This section records a search for the share of In replaced by Al that brings the band gap of InSb (zinc blende) to 0.509 eV, with a tolerance of 0.060 eV. All runs use PBEsol in VASP 6.6.1. Calculations are available only at the following settings: 0, 50, 75 and 100 %.

The first run, at 75 %, gives 0.832 eV.

Too high so far. To find out which way to move, a second run is made at 50 %, and it yields 0.482 eV. The result agrees with the target of 0.509 eV within the tolerance, so the search stops here.